# Which of the crystals with the zinc-blende structure has the wanted effective electron mass

The question is this. Which of 10 crystals with the zinc-blende structure has an effective electron mass of 0.042 mₑ, within 0.010 mₑ? The effective electron mass is calculated for one candidate at a time, with LDA in CP2K.

Earlier calculations give the band gap for every candidate. The following table lists them.

| candidate | band gap (eV) |
|---|---|
| MgSe | 2.32 |
| BAs | 1.20 |
| InP | 0.51 |
| BP | 1.22 |
| GaN | 1.82 |
| CdS | 0.86 |
| SiC | 1.36 |
| BN | 4.47 |
| CdSe | 0.37 |
| AlP | 1.46 |

Earlier results for crystals with the zinc-blende structure show a pattern. Those with a larger band gap mostly have a larger effective electron mass. This guides the choice of candidates. First, BP is calculated. Its effective electron mass is 0.303 mₑ. The value is too high. A smaller band gap is called for, so CdSe comes next (0.37 eV). The result is 0.037 mₑ. The calculation for CdSe gives 0.037 mₑ, which meets the target of 0.042 mₑ. This required two runs.